Using VASP 6.6.1 with PBEsol, we change the pressure for NaI (rock salt) until its bulk modulus lies within 0.50 GPa of 18.94 GPa. Only 0, 0.5, 1, 1.5 and 2 GPa are available as settings for the runs.

The first run, at 0 GPa, gives 17.56 GPa. An extreme setting was tried first. Its result falls short of the target, which leaves settings on one side only. Next: 0.5 GPa, with 19.98 GPa. Neither 0 GPa nor 0.5 GPa, two neighbouring settings, gives a result within the tolerance, although 18.94 GPa lies between their results. 0.5 GPa comes closest with 19.98 GPa. The interpolated setting is about 0.29 GPa.